**V6CN5 (P2/m): adjusting the biaxial strain in the (001) plane to match a given mean nearest-neighbour distance**

Let us find the biaxial strain in the (001) plane at which V6CN5 (P2/m) reaches a mean nearest-neighbour distance of 2.0376 Å, to within 0.0010 Å. We try settings one at a time, calculating each with tblite at the GFN1-xTB level. The available settings are limited to -1, 0, +1 and +2 %.

Run one is at 0 % and yields 2.0195 Å.

The value so far is too low. Since stretching a crystal usually moves its atoms apart, the next setting should be +1 %. It gives 2.0283 Å.

A straight line through the last two runs reaches the target at about +2.1 %. The nearest available setting is +2 %, and it gives 2.0373 Å.

We are within the tolerance now, and the search stops.